The aim was to find which of 12 crystals that contain chlorine has a band gap of 1.8 eV, within 0.2 eV. Candidates were calculated one after another using PBE in VASP 6.6.1.

Previous calculations give the formation energy of all candidates. They are summarised in the table that follows.

```
candidate,structure,formation energy (eV/atom)
Na3LiCl4,P-43m,-1.78
CuBiCl4,R-3m,-0.60
Na2NiCl4,Pbam,-1.29
GaHgS2Cl,P2/m,-0.32
CsRbTiCl6,F-43m,-1.86
CsKScAgCl6,F-43m,-1.79
CsRb3Br2Cl2,I4/mmm,-1.90
FePCl,Pmn2_1,-0.36
CsTlBrCl,P4mm,-1.46
LiCuCl2,R-3m,-1.02
Na4CaTe2Cl2,I4/mmm,-1.37
PClF4,P4/nmm,-1.92
```

Among crystals that contain chlorine, a higher formation energy mostly goes with a smaller band gap, according to earlier results. We use this to guide the search.

The first candidate was CsRbTiCl6, with a band gap of 2.2 eV.

To lower the result, the next candidate needed a higher formation energy. Na3LiCl4, with −1.78 eV/atom, gave 5.0 eV.

Na3LiCl4 did not follow the rule of thumb, since its result lay further from the target. The formation energy is thus only a partial guide. To lower the result, the next candidate needed a higher formation energy. CuBiCl4, with −0.60 eV/atom, gave 0.8 eV.

The last two results define a straight line that reaches the target at a formation energy of about −0.88 eV/atom. The nearest remaining candidate, LiCuCl2 with −1.02 eV/atom, gave 1.8 eV.

It is therefore the crystal that was looked for. The search required four runs.